The aim is to find the biaxial strain in the (0001) plane at which the density of ZnCdTe2 (P3m1) reaches 5.759 g/cm³, within 0.010 g/cm³. Calculations with PBEsol in VASP 6.6.1 are used to answer this. Because the runs were restricted to -0.8, 0, +0.8 and +1.6 %, intermediate settings are not considered here.

At 0 %, the initial calculation yields 5.794 g/cm³.

Given that stretching a crystal usually lowers its density, and that the present value is too high, the setting +1.6 % follows. Its result is 5.671 g/cm³.

The last two runs, joined by a straight line, point to roughly +0.46 %. Since +0.8 % is the nearest setting available, it is calculated next and gives 5.732 g/cm³.

The target 5.759 g/cm³ falls between the results for 0 % and +0.8 %, which are adjacent settings. Both miss the tolerance. Closest: +0.8 %, at 5.732 g/cm³. A straight line between the two results crosses the target near +0.45 %.

The following table collects every run described in this article, arranged in the sequence in which it was performed.

| strain (%) | density (g/cm³) |
|---|---|
| 0 | 5.794 |
| 1.6 | 5.671 |
| 0.8 | 5.732 |